The task is to find the pressure at which Y (hcp) has a Fermi velocity of 2.591 ×10⁵ m/s, to within 0.004 ×10⁵ m/s. The calculations use PBE in VASP 6.6.1. Only 0, 2, 4 and 8 GPa can be chosen as settings for a run.

We begin with 4 GPa, which gives 2.603 ×10⁵ m/s. Too high. With only one point we do not yet know which way to move, so we run at 0 GPa and get 2.572 ×10⁵ m/s. From the last two runs, a straight line suggests 2.5 GPa. We take the nearest available setting, 2 GPa, and obtain 2.592 ×10⁵ m/s. Since this lies within the tolerance, we stop here.